Which of the crystals of three elements reaches a target minimum direct gap

Among 12 crystals of three elements, we look for a crystal whose minimum direct gap equals 1.972 eV within 0.100 eV. Each candidate is calculated in turn with AM05 in SIESTA. The structures come from a prior relaxation with LDA. Each candidate's mean atomic mass, known in advance, appears in the table below.

```
candidate	mean atomic mass (u)
Rb3TaO8 (I-42m)	47.11
Sc2Si2O7 (C2/m)	23.46
MgSiP2 (Pna2_1)	28.58
BaSnS2 (P2_1/c)	80.04
Be5CdO6 (Cm)	21.12
HfSi3O8 (C2/m)	32.56
Ga3Sb2As (I-4m2)	87.94
MgZnSe2 (P6_3mc)	61.91
Si3SnO8 (C2/m)	27.58
Li2HfO3 (C2/m)	40.06
AgGaS2 (I-42d)	60.43
ZrHfO4 (Pmmn)	55.62
```

We rely on earlier results for crystals of three elements, in which a higher mean atomic mass mostly accompanies a smaller minimum direct gap, to select among the candidates.

The search begins with Si3SnO8, which yields 3.406 eV. To bring the value down, we select ZrHfO4, whose mean atomic mass of 55.62 u is higher, and obtain 4.152 eV. Contrary to the rule of thumb, ZrHfO4 lands further from the target, which shows that mean atomic mass is not all that counts. The search goes on. Since the result is too high, the next candidate has a higher mean atomic mass. For Ga3Sb2As (87.94 u), we obtain 0.215 eV. A linear estimate from the last two points suggests a mean atomic mass near 73.52 u. The closest remaining candidate is BaSnS2, at 80.04 u, giving 1.775 eV. To bring the value up, we select MgZnSe2, whose mean atomic mass of 61.91 u is lower, and obtain 1.991 eV. This crystal is the one sought, and the search ends.